### Finding the biaxial strain in the (001) plane that gives SrHF (half-Heusler) the wanted volume per atom

This search looks for the biaxial strain in the (001) plane that gives SrHF (half-Heusler) a volume per atom of 16.225 Å³, within 0.030 Å³. All runs use AM05 in Quantum ESPRESSO. Runs can only be done at the following settings: -1.5, -0.75, 0, +0.75 and +1.5 %.

We start at +0.75 % and get 16.405 Å³.

We know that stretching a crystal usually gives it more volume. With the current value too high, that points toward 0 %, which comes out at 16.237 Å³.

That lands within the tolerance, so we are done after two runs.